**Crystals of space group I4mm: selection by formation energy**

Task: find which of 14 crystals of space group I4mm has a formation energy of -1.5428 eV/atom, within 0.1000 eV/atom. The formation energy is calculated for one candidate at a time with r2SCAN in VASP. The mean atomic mass is already known for all candidates and is listed as follows.

```
candidate       mean atomic mass (u)
Ba4BiPO                          115
LaMgAlO4                          36
SrPd2BiAs                        117
K2WBrCl5                          58
ZrTiMoN3                          46
SrLaAlO4                          45
LaMgTiO4                          39
Cs2TeICl5                         78
Ba4BiPS                          117
Ba3SrNb2Al2O12                    47
HfZn3SnO7                         50
CrW3O12                           50
Hg2ICl                           141
Pb5Te2SeS2                       143
```

Among crystals of space group I4mm, a higher mean atomic mass has mostly gone with a higher formation energy in earlier results, and the search uses this to choose the next candidate.

Starting with SrLaAlO4, the calculated formation energy is -3.5041 eV/atom. This is too low, so a crystal with a higher mean atomic mass is next: SrPd2BiAs, with 117 u. It gives -0.7010 eV/atom. The value exceeds the target. Next is K2WBrCl5, which has a lower mean atomic mass (58 u). Result: -1.4810 eV/atom. That matches the target of -1.5428 eV/atom, so this crystal is the one sought. The search is complete after three runs.